This section searches for the strain along [0001] under uniaxial stress at which Co2NiAg (P3m1) has a density of 9.767 g/cm³, within 0.005 g/cm³. The runs use PBEsol in VASP 6.6.1. At present, the runs are limited to -1, -0.5, 0, +0.5 and +1 %.

At -1 %, the starting run gives 9.822 g/cm³.

It is known that stretching a crystal usually lowers its density. With the current value too high, the next setting is 0 %, and it gives 9.769 g/cm³. This is within the tolerance, so the search ends here.